## Finding the share of Sc replaced by Al at which ScNi (CsCl type) reaches a given transverse speed of sound

At what share of Sc replaced by Al does the transverse speed of sound of ScNi (CsCl type) reach 3.32 km/s, to within 0.03 km/s? We answer this with calculations using PBEsol in VASP. In this exercise the calculations can be carried out only at the settings 0, 33.3, 66.7 and 100 %, so the answer must be chosen from among these values.

At 33.3 %, the starting point, the result is 3.05 km/s.

We are below the target and do not yet know the direction to move in, so we calculate at 0 % as well and get 2.98 km/s.

That step made things worse, so the next setting, 100 %, lies on the other side. It gives 3.62 km/s.

A linear estimate from the last two points puts the target at roughly 53 %, so the next run is at 66.7 %, the nearest setting we can use. It yields 3.32 km/s.

This falls within the tolerance, and with it the search ends after four runs in all.

For reference, every run from this exercise is collected in the following table in the order it was carried out.

```
share replaced (%)  transverse speed of sound (km/s)
33.3                                            3.05
0                                               2.98
100                                             3.62
66.7                                            3.32
```